To find which of 12 crystals that contain tungsten had a density of states near the Fermi level of 0.35 states/eV per atom (tolerance 0.02 states/eV per atom), I calculated the density of states near the Fermi level candidate by candidate using VASP with r2SCAN. The mean atomic mass of each candidate was already known and is listed below.

```
candidate	structure	mean atomic mass (u)
TaWSi2	Pmc2_1	105
TiWC2	P-4m2	64
WO	Pm-3m	100
SrNbTlWO6	F-43m	66
TaWCN	R3m	98
RbWP2F	P4/mmm	70
IrWO4	Cmmm	73
TiTa2W2C5	I4/mmm	84
TaRh6W	P4/mmm	123
TaW2N3	I4/mmm	98
HfWTe2Se2	P2/m	129
Al3RuW	I4mm	73
```

I relied on a trend seen in earlier results for crystals that contain tungsten: a higher mean atomic mass mostly came with a higher density of states near the Fermi level.

My first pick was TaWSi2, with a result of 0.54 states/eV per atom. The result was above the target, so the next candidate needed a lower mean atomic mass. I chose TiTa2W2C5 (84 u), which gave 0.36 states/eV per atom. Since that was close enough to 0.35 states/eV per atom, this crystal was the one sought.